At which pressure does the lattice parameter a of ZrHfTi2Si8 (Cm) reach 7.157 Å, within 0.006 Å? Calculations with PET-MAD-S 1.6 in UPET are used to find out. Results can be obtained at 0, 2, 4, 6 and 8 GPa, but not at intermediate settings.

The search begins at 0 GPa, which gives 7.191 Å. So far the result is too high. It is known that pressure usually shortens the lattice parameters. The search therefore moves to 4 GPa, which gives 7.131 Å. By a linear estimate from the two most recent runs, the target lies at about 2.3 GPa. At 2 GPa, the nearest available setting, the result is 7.160 Å. This is within the tolerance, and the search ends.